Finding the pressure that gives Lu (hcp) a chosen density of states near the Fermi level

The task is to find the pressure at which Lu (hcp) has a density of states near the Fermi level of 1.51 states/eV per atom, to within 0.01 states/eV per atom. The calculations use r2SCAN in the unnamed plane-wave code. Only the following settings are available for runs: 0, 2, 4 and 8 GPa.

At 0 GPa, the starting point, the result is 1.65 states/eV per atom.

The result at the extreme setting exceeds the target, which leaves settings on a single side. Of these, 4 GPa is the next to run, and it returns 1.51 states/eV per atom. That is within the tolerance, and the search is complete.